Among 9 crystals that contain gallium, we seek a crystal whose band gap equals 1.095 eV to within 0.040 eV. Candidates are calculated one after the other with PW91, using Quantum ESPRESSO. Structural relaxation preceded the calculations and was carried out with PBE. The table below gives the known mean atomic mass of every candidate.

| candidate | structure | mean atomic mass (u) |
|---|---|---|
| GaMo3 | Pm-3n | 89.39 |
| GaInSb2 | P-4m2 | 107.02 |
| GaCuS2 | I-42d | 49.35 |
| Ga3InSb3P | R3m | 90.03 |
| GaAlN2 | Pmn2_1 | 31.18 |
| Sc3Ga2N5 | Immm | 34.43 |
| GaB3As4 | R3m | 50.23 |
| Zn3GaInO6 | R3m | 43.33 |
| Ga7As2P5 | R3m | 56.63 |

In earlier results for crystals that contain gallium, the mean atomic mass and the band gap mostly move in opposite directions, a higher mean atomic mass corresponding to a smaller band gap. This trend directs the search.

Zn3GaInO6 is calculated first and gives 0.982 eV.

Being below the target, the result points to a crystal with a lower mean atomic mass. For Sc3Ga2N5, with 34.43 u, the calculation gives 1.087 eV.

The crystal thus meets the target of 1.095 eV, and no further candidate is examined.